Out of 15 crystals that contain selenium, I wanted one whose density came to 7.514 g/cm³ within 0.100 g/cm³. I ran rev-vdW-DF2 calculations in VASP, one candidate after another.

Here is the mean atomic mass for each candidate, which was known beforehand.

```
candidate     structure  mean atomic mass (u)
MgSnTeSe          P-6m2                  87.4
Ge4TeSe3           P4mm                  81.9
Hf4Se3S5             Cm                  92.6
V3MoTe2Se6           Pm                  81.5
NbPtTe2Se2         P3m1                 116.9
NbSnSe3S           P3m1                  80.1
PdReTe2Se2           Pm                 117.6
TiPbSeC            P3m1                  86.5
Ti2Te3Se         P2_1/m                  92.9
PtSnSe2S2        P2_1/m                  89.3
TaWSe2S2          P-6m2                  97.8
TiSe          NiAs type                  63.4
Hf2TiTa2Se10       P3m1                 103.8
NbSnSe4            C2/m                  87.9
CrTl2Ni3Se4       P-4m2                  95.3
```

Earlier results for crystals that contain selenium showed that those with a higher mean atomic mass mostly had a higher density, so I used that to guide the choice.

My first pick was NbSnSe4, with a result of 5.962 g/cm³. The result fell short, so the next pick was Hf2TiTa2Se10, which has a higher mean atomic mass (103.8 u). That gave 7.533 g/cm³. The result was within the tolerance, so the search among the crystals ended here after two runs.